The search concerns CaCN2 (R-3m): which strain along [0001] under uniaxial stress gives a minimum direct gap of 4.0 eV, within 0.1 eV? It is carried out with revPBE in GPAW 26.7.0. Prior to these calculations, all structures had been relaxed with PBEsol. Calculations are possible at 0, +1.5, +3 and +4.5 % and at no other setting.

A first run at +3 % gives 4.2 eV.

The result exceeds the target. To learn the direction, a second run is made at +1.5 %. It gives 4.3 eV.

Wrong direction. The next run is made at +4.5 %, on the opposite side, and gives 4.0 eV.

The target of 4.0 eV is met within the tolerance. The search is complete after three runs.